Aim: find the strain along a shortest lattice vector under uniaxial stress at which W2SeS3 (single layer) has a mean nearest-neighbour distance of 2.4085 Å (tolerance 0.0004 Å). Method: PET-OMAD-S, run in UPET. We are restricted to 0, +1, +2 and +4 %. Any other setting cannot be run.

At 0 % the result is 2.4171 Å.

An end setting was used first and its value is too high. Only one side is left to search, and +2 % comes next, with 2.4133 Å.

The last two runs, joined by a straight line, meet the target at roughly +4.5 %. Using +4 %, the nearest available, gives 2.4085 Å.

Inside the tolerance, so search finished. Total: three runs.

All runs described above are listed below in the order in which they were made.

| strain (%) | mean nearest-neighbour distance (Å) |
|---|---|
| 0 | 2.4171 |
| 2 | 2.4133 |
| 4 | 2.4085 |